Let's search 12 sheets that contain selenium for one whose electron affinity comes to 4.92 eV, within 0.05 eV, calculating one candidate at a time with PBE in VASP 6.6.1. One thing to keep in mind is that the structures were relaxed beforehand with a different method, PBE+D3(BJ). Here is the band gap for every candidate, taken from earlier calculations:

```
candidate                     form  band gap (eV)
As2Se3                single layer           0.77
ZrSeS                     4 layers           0.15
ZrHfSe4                   2 layers           0.31
Bi2Se3                    3 layers           0.39
TiSe2      turned 180°, Se over Se           0.32
In2SeS                    2 layers           1.26
Sn3Se2S4              single layer           0.97
TiPtSnSe6                 3 layers           0.48
BiSbTe2Se                 2 layers           0.44
GaInSe2                   4 layers           0.89
Ga3Se2S                   2 layers           1.63
PtSnSe4                   2 layers           0.97
```

We can lean on earlier results here. For sheets that contain selenium, a larger band gap mostly comes with a smaller electron affinity.

Our first calculation is for Bi2Se3, which comes to 5.11 eV.

The result exceeds the target, and the search turns to a larger band gap. The choice is TiPtSnSe6, at 0.48 eV, which yields 4.89 eV.

So the search is over, since this crystal is the one being looked for.